## Density of states near the Fermi level of AlMo3 (Immm) as a function of share of Mo replaced by W

Target: a density of states near the Fermi level of 0.668 states/eV per atom ± 0.005 states/eV per atom for AlMo3 (Immm), by adjusting the share of Mo replaced by W. Calculations: r2SCAN, VASP. Only the settings 0, 33.3, 66.7 and 100 % are available for runs.

The first run, at 100 %, gives 0.572 states/eV per atom. Since the first run already sat at the end of the range and fell short of the target, only settings on one side are left. Next is 66.7 %: 0.590 states/eV per atom. The direction was right, the step too short. At 33.3 %, further on, the result is 0.650 states/eV per atom. The change was in the right direction but too small. A run at 0 % yields 0.671 states/eV per atom. This is within the tolerance, so the search ends.